The Young's modulus of 11 crystals of four elements is not yet known. One with 286.32 GPa, within 4.00 GPa, is wanted. They are calculated one at a time with MACE-MPA-0 in MACE 0.3.16.

The candidates and their volumes per atom from earlier calculations are listed in the table.

| candidate | structure | volume per atom (Å³) |
|---|---|---|
| Ca8MgCdSe10 | P3m1 | 31.383 |
| Sr3HfSnO7 | I4mm | 14.813 |
| MnWAsP | P3m1 | 14.212 |
| HfGeSn2O8 | Cmm2 | 11.823 |
| Y3Sc2GaN6 | C2/m | 12.969 |
| Ba3Hf2SnO9 | P4/mmm | 14.797 |
| HfTiSiGe | P2_1/m | 16.557 |
| TiAl2W3C2 | P-3m1 | 13.291 |
| Ta3Nb3P4C2 | P-3m1 | 14.167 |
| LaYCO | R3m | 17.153 |
| SiGeSn2O8 | P2/m | 10.670 |

Earlier results for crystals of four elements show that a larger volume per atom mostly goes with a lower Young's modulus. This guides the choice among the candidates. First comes Ta3Nb3P4C2, with a Young's modulus of 179.01 GPa. The result lies below the target. Next is SiGeSn2O8, with a smaller volume per atom of 10.670 Å³. It gives 286.48 GPa. This is the crystal sought. The search took two runs.